Our goal is a crystal with a minimum direct gap of 3.075 eV, within 0.100 eV, chosen from 16 crystals that contain nickel. The calculations use r2SCAN in the unnamed code, and we run them for one candidate at a time. For each candidate, the mean nearest-neighbour distance is already known from earlier calculations. The table that follows lists them.

```
candidate      structure  mean nearest-neighbour distance (Å)
NiF2              rutile                                1.991
Y2ZnNiO6             R-3                                1.955
YNiBi       half-Heusler                                2.793
SrNiO3            P6_3mc                                2.019
HfTiNi2Sn2        Pmn2_1                                2.556
NiPbO2              Cmcm                                1.971
CaNiO2              Cmcm                                1.994
MgNiO3               R-3                                1.884
ScNiSb      half-Heusler                                2.632
BaNiF6              R-3m                                1.904
NiCO3               R-3c                                1.441
BaNiO2              Cmcm                                2.081
Lu3YNi4Sb4         P-43m                                2.699
LuNiSb      half-Heusler                                2.695
LaNiBi      half-Heusler                                2.904
InNi2SbO6             R3                                2.017
```

Earlier calculations on crystals that contain nickel show a trend that guides our choice: crystals of this kind with a larger mean nearest-neighbour distance mostly have a smaller minimum direct gap. First we take MgNiO3, for which the minimum direct gap is 1.735 eV. Since the value is too low, a crystal with a smaller mean nearest-neighbour distance is chosen next. This is NiCO3, with 1.441 Å, and it gives 3.078 eV. This matches the target of 3.075 eV, so this crystal is the one we were looking for. The search took two runs.